The question is at which uniaxial strain along x the energy above the undeformed crystal of ZnSnAs2 (chalcopyrite) comes to 6.2 meV/atom to within 0.3 meV/atom. It is answered by calculations with PBEsol in the unnamed code. Calculations can be carried out at the following settings only: +0.75, +1.5, +2.25 and +3 %.

Run 1, at +1.5 %, gives 1.6 meV/atom.

The current result is too low. It is known that the energy rises as the crystal is deformed further, so the search moves to +2.25 %, where the value is 3.5 meV/atom.

The step went in the right direction but not far enough, so the next run is at +3 %, further on. It gives 6.1 meV/atom.

With this result inside the tolerance, the search is concluded.

Each of the runs described is set out in the table that follows, in the order performed.

| strain (%) | energy above the undeformed crystal (meV/atom) |
|---|---|
| 1.5 | 1.6 |
| 2.25 | 3.5 |
| 3 | 6.1 |